Among 10 point defects in crystals that contain tungsten, a crystal with a change in volume per atom of 2.449 %, to within 0.100 %, was sought. Candidates were calculated one after another with SevenNet-l3i5+D3(BJ), using SevenNet. Earlier calculations had already provided the distance to the site's neighbours for each candidate, as shown below.

\begin{tabular}{lrrr}
\hline
candidate & crystal structure & defect & mean distance to neighbours (Å) \\
\hline
W3MoTe2Se6 & P3m1 & As-doped, cell of 36 atoms & 2.5427 \\
WS2 & P6\_3/mmc & I-doped, cell of 24 atoms & 2.7069 \\
W2Mo2Se3S5 & P3m1 & Sb-doped, cell of 36 atoms & 2.6953 \\
WMoSe4 & P-3m1 & V-doped, cell of 36 atoms & 2.4723 \\
W4SeS7 & P3m1 & 3.57\% Cl & 2.4777 \\
W2TeS3 & R3m & Ga-doped, cell of 24 atoms & 2.6052 \\
W2Mo2Se7S & Pm & P-doped, cell of 24 atoms & 2.4190 \\
WMo3Se5S3 & P3m1 & 6.67\% As & 2.5433 \\
WMoS4 & R3m & Cr-doped, cell of 24 atoms & 2.3250 \\
W2Se3S & P3m1 & Br-doped, cell of 24 atoms & 2.5827 \\
\hline
\end{tabular}

Earlier results for point defects in crystals that contain tungsten showed that those with a larger distance to the site's neighbours mostly had a larger change in volume per atom, and this guided the choice of candidates.

WMo3Se5S3 with 6.67% As was calculated first, and its change in volume per atom was found to be −0.208 %. Being too low, the result led to the choice of I-doped WS2, a crystal with a larger distance to the site's neighbours of 2.7069 Å, which yielded 2.997 %. By a linear estimate from the two latest results, the target corresponds to a distance to the site's neighbours of about 2.6789 Å. The closest remaining candidate, Sb-doped W2Mo2Se3S5 at 2.6953 Å, yielded 1.788 %. The search, which comprised three runs in total, did not produce the wanted crystal. Its guiding rule and the results obtained up to that point required a distance to the site's neighbours from 2.6953 Å to 2.7069 Å, and no remaining candidate met this condition. The nearest result, 2.997 %, belonged to I-doped WS2.